For Pt (fcc), the question is what thickness of a film with (001) faces gives a mean nearest-neighbour distance of 2.7798 Å, within 0.0008 Å. Runs at different settings were calculated in VASP 6.6.1 with PBE. Calculations can only be carried out at the following settings: 6, 7.9, 9.9 and 11.9 Å.

Starting at 7.9 Å, the calculated value is 2.7644 Å. Because the result is too low and the direction is not yet known, a second run is made at 6 Å. This gives 2.7638 Å. This moved away from the target, so the next run goes in the other direction, to 11.9 Å. This gives 2.7802 Å. With this value inside the tolerance, the search is finished.